The question is which of 10 crystals of space group Pm-3m reaches a density of states near the Fermi level of 0.904 states/eV per atom within 0.020 states/eV per atom. Each candidate gets its own r2SCAN calculation in the unnamed code.

Below is the volume per atom of each candidate, taken from earlier calculations.

```
candidate  volume per atom (Å³)
ZrIn3N4                  12.840
VO                        9.827
Sc3AlO                   16.703
La3ScO                   26.946
HfTi3CN3                 10.239
Sc3InB                   20.520
Ti4C3N                    9.946
LaB6                     10.227
Zr3WN4                   11.521
In4Se3S                  24.583
```

Among crystals of space group Pm-3m, a larger volume per atom has mostly gone with a higher density of states near the Fermi level in earlier results, so I let that guide which candidate to try.

I start with Zr3WN4, which gives 0.468 states/eV per atom. The result is too low. Next is In4Se3S, whose volume per atom is larger at 24.583 Å³, and it gives 0.477 states/eV per atom. The value falls short, so the next candidate is La3ScO, with the larger volume per atom of 26.946 Å³. I get 0.909 states/eV per atom. This is the crystal I was looking for.